The aim is to identify, among 15 crystals that contain niobium, one with a density of 6.91 g/cm³ (within 0.30 g/cm³), calculating candidates one after another with SevenNet-l3i5 in SevenNet. Already available for all candidates is the mean atomic mass, as listed here.

\begin{tabular}{lrr}
\hline
candidate & structure & mean atomic mass (u) \\
\hline
TaNb2Ru2W & P4mm & 125.46 \\
Ta2NbPS10 & Pmm2 & 57.60 \\
Ta3NbC4 & Pmmm & 85.47 \\
Hf2TiNbO8 & Cm & 52.15 \\
TiNbC2 & P4/mmm & 41.20 \\
HfNbCN & P3m1 & 74.35 \\
Nb3Al2W3C4 & P3m1 & 77.69 \\
Mg2ScNbO6 & P4/mmm & 28.25 \\
NbCoNiIr & Pmmm & 100.69 \\
NaNbO3 & R3c & 32.78 \\
Na2TaNbO6 & Fm-3m & 41.58 \\
HfNbPb2O6 & P4/mmm & 78.18 \\
NbVO5 & Pmn2\_1 & 31.98 \\
Ta3NbN4O4 & Cm & 62.98 \\
Nb4AsP3 & Pmm2 & 67.43 \\
\hline
\end{tabular}

For crystals that contain niobium, earlier results indicate that the density is mostly higher where the mean atomic mass is higher. This relation was used to choose candidates.

First in line is Na2TaNbO6, yielding 5.41 g/cm³. Since the value falls short, a candidate with a higher mean atomic mass comes next. That is Hf2TiNbO8 (52.15 u), which gives 6.42 g/cm³. A linear estimate from the last two results places the target near a mean atomic mass of 57.28 u, so Ta2NbPS10, at 57.60 u the closest among those left, is calculated next. It yields 4.22 g/cm³. With Ta2NbPS10, the result departs from the target instead of approaching it, so the mean atomic mass cannot be the only factor. Since the value is below the target, the next choice is HfNbPb2O6, whose mean atomic mass is higher at 78.18 u. The result is 9.16 g/cm³. Joining the last two results by a straight line gives an estimated mean atomic mass of about 68.81 u, and Nb4AsP3, with 67.43 u, is the closest candidate left. Its result is 6.72 g/cm³. This matches 6.91 g/cm³ within the tolerance, and the search ends with this crystal.